A refractive index at 589 nm with excitons of 1.726, within 0.030, is looked for among 10 crystals that contain aluminium. Candidates are calculated singly with G0W0+BSE in VASP. Prior to these calculations, the structures were relaxed with PBEsol.

Already available for all candidates is the mean atomic mass, as listed below.

| candidate | structure | mean atomic mass (u) |
|---|---|---|
| AlAgS2 | I-42d | 49.74 |
| Na2AlH4ClO4 | P4/nmm | 14.70 |
| LiAlO2 | R-3m | 16.48 |
| MgAlGaO4 | Imma | 26.43 |
| Li3AlGa2O6 | C2/m | 23.60 |
| Al2Ag2S3O | C2 | 47.74 |
| ZnAlGaO4 | Imma | 32.30 |
| NbAlF8 | Amm2 | 27.19 |
| Li3Al2GaO6 | C2/m | 20.04 |
| MgZnAl2Ga2O8 | Imm2 | 29.36 |

Previous calculations on crystals that contain aluminium mostly show a higher refractive index at 589 nm with excitons for those with a higher mean atomic mass. The search was guided accordingly.

The first candidate is Na2AlH4ClO4, for which 1.564 is obtained. The result is below the target. Li3Al2GaO6, whose mean atomic mass is higher (20.04 u), is calculated next, and 1.802 is obtained. Following a straight line through the last two results, a mean atomic mass of about 18.33 u should fit. LiAlO2, with 16.48 u, is the nearest remaining and gives 1.735. Since the result lies within the tolerance of the target, the search among the crystals is ended here, after three runs.